The question is which of 10 crystals that contain germanium reaches a minimum direct gap of 0.55 eV, to within 0.07 eV. Each candidate is calculated separately with LDA, using SIESTA. The following table gives the volume per atom of the candidates, taken from earlier calculations.

```json
[
  {"candidate": "ZrSiGe2O8", "structure": "Cmm2", "volume per atom (Å³)": 9.8},
  {"candidate": "CdGeP2", "structure": "I-42d", "volume per atom (Å³)": 21.8},
  {"candidate": "GeSb2Te3Se", "structure": "R3m", "volume per atom (Å³)": 28.6},
  {"candidate": "SiGe2", "structure": "I4_1/amd", "volume per atom (Å³)": 21.7},
  {"candidate": "Si7Ge", "structure": "P-43m", "volume per atom (Å³)": 20.2},
  {"candidate": "CaAg2GeO4", "structure": "I-42m", "volume per atom (Å³)": 14.6},
  {"candidate": "HfGeSn2N4", "structure": "Cm", "volume per atom (Å³)": 15.0},
  {"candidate": "GeSnO2", "structure": "P4mm", "volume per atom (Å³)": 15.1},
  {"candidate": "MgGeO3", "structure": "R-3", "volume per atom (Å³)": 9.7},
  {"candidate": "Ba2HfGeO6", "structure": "P4/mmm", "volume per atom (Å³)": 13.0}
]
```

For crystals that contain germanium, earlier results give a useful rule: when the volume per atom is larger, the minimum direct gap is mostly smaller. The choice below follows this rule. First, HfGeSn2N4 is calculated. The result is a minimum direct gap of 1.52 eV. To lower the result, we choose a larger volume per atom. The candidate SiGe2 (21.7 Å³) gives 0.58 eV. This matches the target of 0.55 eV within the tolerance, so this crystal is the one we are looking for.